The aim is to find which of 14 crystals with the rock-salt structure has a maximum zone-centre phonon frequency without LO shift of 404.67 cm⁻¹, within 10.00 cm⁻¹. The maximum zone-centre phonon frequency without LO shift is calculated for one candidate at a time with r2SCAN in VASP. Earlier calculations provide the bulk modulus of all candidates. They are collected in the table below.

```
candidate  bulk modulus (GPa)
BaSe                    38.37
ThS                    123.09
LuS                    114.05
PdTe                   102.81
MgO                    171.20
RbF                     30.81
LiH                     39.12
AlAs                    91.55
BaO                     74.95
ZrC                    230.78
KBr                     16.13
LuSe                    95.44
SnAs                    72.57
YSe                     85.03
```

The choice is guided by earlier results for crystals with the rock-salt structure: a higher maximum zone-centre phonon frequency without LO shift is mostly found where the bulk modulus is higher. For the first candidate, RbF, the maximum zone-centre phonon frequency without LO shift comes out as 160.02 cm⁻¹. Since the value is below the target, a crystal with a higher bulk modulus is chosen next. This is ThS (123.09 GPa), which gives 275.12 cm⁻¹. Fitting a straight line to the last two points gives a target bulk modulus near 226.96 GPa. ZrC, with 230.78 GPa, is the nearest candidate left and gives 403.67 cm⁻¹. The value falls inside the tolerance. This is the crystal the search was for.